The aim is to find, among 15 crystals that contain hafnium, one whose minimum direct gap comes to 5.130 eV, within 0.200 eV. I ran r2SCAN in VASP 6.6.1 for one candidate at a time. Each candidate's formation energy is known from earlier calculations and is given in the following table.

<table>
<tr><th>candidate</th><th>formation energy (eV/atom)</th></tr>
<tr><td>HfAl2Ru (F-43m)</td><td>-0.5626</td></tr>
<tr><td>Zr4HfS10 (R-3m)</td><td>-1.5096</td></tr>
<tr><td>BaMgZrHfO6 (I-4)</td><td>-3.4103</td></tr>
<tr><td>La2MgHfO6 (R-3)</td><td>-3.7095</td></tr>
<tr><td>SrCaHfTiO6 (F-43m)</td><td>-3.5515</td></tr>
<tr><td>NaLiSc2Hf4O12 (Pm)</td><td>-3.5904</td></tr>
<tr><td>RbHf2InO6 (P4/mmm)</td><td>-2.8337</td></tr>
<tr><td>Hf2SiGeO8 (I-4m2)</td><td>-3.1975</td></tr>
<tr><td>HfPbN2 (P4/nmm)</td><td>-0.9415</td></tr>
<tr><td>ZrHf2GeO8 (C222)</td><td>-3.2860</td></tr>
<tr><td>Ba2HfO4 (I4/mmm)</td><td>-3.5080</td></tr>
<tr><td>Zr2HfTiO8 (I-4)</td><td>-3.6962</td></tr>
<tr><td>HfGa4Si2GeO14 (Cm)</td><td>-2.4962</td></tr>
<tr><td>Hf2SnO6 (P-3m1)</td><td>-3.0983</td></tr>
<tr><td>HfSnPb2O6 (I4mm)</td><td>-2.2400</td></tr>
</table>

In my earlier results for crystals that contain hafnium, those with a higher formation energy mostly have a smaller minimum direct gap. I used this to guide the choice, but only within crystals that contain hafnium.

First I calculated HfPbN2 and got 0.997 eV. Too low. I picked Ba2HfO4 next, with a lower formation energy of -3.5080 eV/atom, and obtained 4.012 eV. To bring the value up, I turned to a crystal with a lower formation energy. That was La2MgHfO6, at -3.7095 eV/atom, which gave 5.095 eV. The value is close enough to 5.130 eV, so this crystal is the one I wanted, found after three runs.